**Screening crystals of space group Cm that contain sulfur for a given Young's modulus**

The task is to pick out, from 14 crystals of space group Cm that contain sulfur, a crystal whose Young's modulus is 33.69 GPa within 2.00 GPa. Candidates are run one after another with SevenNet-0 in SevenNet 0.13.0. Formation energy for each candidate, from earlier calculations:

```
candidate      formation energy (eV/atom)
Ag4GeCS6                          -0.0158
NaYSeS                            -1.7868
Cd3Hg3Se2S4                       -0.3881
Hg5Se2S3                          -0.1583
AlGa3S6                           -0.7003
Mg3HgS4                           -1.0782
SnPb2SeS2                         -0.5054
Zn5CdSe3S3                        -0.7287
Hf2Sn2SeS7                        -0.9596
Al2Se2S                           -0.9231
CuAg2SeC3S2N3                      0.1782
Ga2Se2S                           -0.6066
GaCdCuS3                          -0.5692
In2Se2S                           -0.5270
```

Earlier results for crystals of space group Cm that contain sulfur show that those with a higher formation energy mostly have a lower Young's modulus. Used this to choose the next candidate.

1. Run 1: Al2Se2S, with a Young's modulus of 44.53 GPa.
2. Too high, so next a crystal with a higher formation energy: Ga2Se2S (formation energy -0.6066 eV/atom), which gives 36.87 GPa.
3. Linear estimate from the last two results: target near a formation energy of -0.4752 eV/atom. Closest remaining candidate is SnPb2SeS2 (-0.5054 eV/atom). Result: 33.16 GPa.

This is the crystal sought (target 33.69 GPa). Search stopped after three runs.